The goal is a maximum atomic spin moment of 0.929 μB, within 0.020 μB. We test 11 sheets that contain vanadium one by one, using PBE in SIESTA.

The table lists the density of states near the Fermi level of each candidate, taken from earlier calculations.

```
candidate  DOS within 0.2 eV of the Fermi level (states/eV per atom)
ZrHfVSe6                                                       0.538
VSn3S8                                                         0.337
VSnSe3S                                                        0.474
VWTeSe3                                                        0.426
HfVTe4                                                         0.559
VSnS4                                                          0.436
VSnSe4                                                         0.499
HfVSe2S2                                                       0.452
HfVS4                                                          0.471
VMoSe4                                                         0.446
HfVSe4                                                         0.482
```

Earlier results for sheets that contain vanadium show that a higher density of states near the Fermi level mostly goes with a larger maximum atomic spin moment. This guides the choice.

The search begins with VWTeSe3, which gives 0.835 μB. Since this is too low, a crystal with a higher density of states near the Fermi level is taken next: HfVSe2S2, with a density of states near the Fermi level of 0.452 states/eV per atom, which gives 1.265 μB. By a straight line through the last two points, the target lies near a density of states near the Fermi level of 0.432 states/eV per atom. We take VSnS4, with 0.436 states/eV per atom, and obtain 0.927 μB. The result is close enough to 0.929 μB, so this is the crystal looked for.